We determine the biaxial strain in the (010) plane at which the mean nearest-neighbour distance of Fe2NiPt (Pmmm) reaches 2.4956 Å to within 0.0020 Å, using PBEsol calculations performed with VASP. Calculations could be carried out only at 0, +1.5, +3 and +4.5 %.

We begin at 0 %, which gives 2.4790 Å. The current value is too low. As stretching a crystal usually moves its atoms apart, the appropriate next setting is +1.5 %, for which the calculation returned 2.4967 Å. This falls within the tolerance, and the search is accordingly concluded.